## Exercise: finding a target formation energy among crystals of three elements

Which of 12 crystals of three elements has a formation energy of −0.96 eV/atom, to within 0.07 eV/atom? The formation energy is calculated for one candidate at a time, with PBEsol in SIESTA. Each candidate is listed below together with its mean atomic mass, which is known in advance.

```
candidate,structure,mean atomic mass (u)
ZnFeO2,P4/mmm,38
Li2ZnO2,P-3m1,22
HfTiSi2,Pmmm,71
Fe2CoNi,P4/mmm,57
TaNb3N4,Imm2,64
HfAlNi2,Heusler,81
CoNiSi2,P4/mmm,43
NiPdGe2,Pmn2_1,78
CdFeO2,P4/mmm,50
TiCdAs2,R3m,78
YGa3N4,Pmmm,44
VOF,Pnma,29
```

For crystals of three elements, previous calculations suggest that the mean atomic mass and the formation energy tend to rise together. We choose the next candidate on that basis.

1. The search begins with Li2ZnO2, for which the result is −1.74 eV/atom.
2. The value lies below the target, and the next choice is therefore CoNiSi2, with a higher mean atomic mass of 43 u. Its result is −0.47 eV/atom.
3. The last two results, joined by a straight line, point to a mean atomic mass near 35 u. We therefore try ZnFeO2 (38 u), the nearest remaining candidate, and obtain −1.02 eV/atom.

As this falls within the tolerance, the search ends with this crystal, after three runs in total.